We search 11 point defects in crystals that contain silicon for one with a substitution energy of 5.0 eV, allowing 0.2 eV either way. Each candidate is calculated on its own, with HSE06 in the unnamed code.

Each candidate's change in volume per atom is known from earlier calculations, as shown in this table:

| candidate | crystal structure | defect | change in volume (%) |
|---|---|---|---|
| Hf5Si3 | P6_3/mcm | Ga-doped, cell of 32 atoms | 0.49 |
| Nb5Si3 | P6_3/mcm | Sb-doped, cell of 32 atoms | 1.67 |
| BaSi2 | Pnma | Zn-doped, cell of 48 atoms | 0.00 |
| TiSi | Pnma | Cd-doped, cell of 32 atoms | 2.22 |
| YSi2 | I4_1/amd | As-doped, cell of 30 atoms | 1.19 |
| Zr3Ti3SiGe2 | P-62m | As-doped, cell of 54 atoms | -0.16 |
| NiSi | P2_13 | Ge-doped, cell of 32 atoms | 0.90 |
| MoSi2 | I4/mmm | Al-doped, cell of 27 atoms | 0.57 |
| SiC | P6_3mc | W-doped, cell of 32 atoms | 2.55 |
| MnAl2Si | P6_3/mmc | Zn-doped, cell of 32 atoms | 0.07 |
| WSi2 | I4/mmm | Na-doped, cell of 48 atoms | 0.94 |

Here is a helpful pattern from earlier results: among point defects in crystals that contain silicon, the change in volume per atom and the substitution energy mostly rise together. So we let the change in volume per atom guide our choice.

1. The first candidate is Sb-doped Nb5Si3, which gives 1.3 eV.
2. That is too low, so next we try a crystal with a larger change in volume per atom: W-doped SiC, whose change in volume per atom is 2.55 %. It gives 4.9 eV.

This is the one we were after, with the target of 5.0 eV met, and the search ends after two runs.